We have 13 crystals that contain magnesium and want the one whose volume per atom is 13.9 Å³, give or take 0.6 Å³. Using PBEsol in VASP, we compute the volume per atom candidate by candidate. Each candidate's mean atomic mass is known in advance, and the table lists it.

| candidate | structure | mean atomic mass (u) |
|---|---|---|
| MgCd3Te2SeS | Pmm2 | 90.97 |
| MgMnC2O6 | R-3 | 19.93 |
| MgZnAu6 | P4/mmm | 158.94 |
| LaMgAlO4 | I4mm | 36.31 |
| Mg4H5F3 | Imm2 | 13.27 |
| Mg3Au | P-6m2 | 67.47 |
| CaMgO2 | Pmn2_1 | 24.10 |
| Mg5ZnS6 | P4/mmm | 31.61 |
| LiMg10Pb | P-62m | 38.10 |
| MgZrAl4N6 | Cm | 25.62 |
| MgSiSbAs | I2_12_12_1 | 62.27 |
| Mg2SeSO2 | R3m | 31.94 |
| NaLaMg4P4 | P2/m | 38.30 |

Earlier results for crystals that contain magnesium show that those with a higher mean atomic mass mostly have a larger volume per atom. We use this to guide the choice.

Starting with Mg3Au, we get 20.4 Å³. Above the target, so we choose CaMgO2, whose mean atomic mass of 24.10 u is lower, and obtain 13.6 Å³. So this is the crystal we wanted, and the search ends here.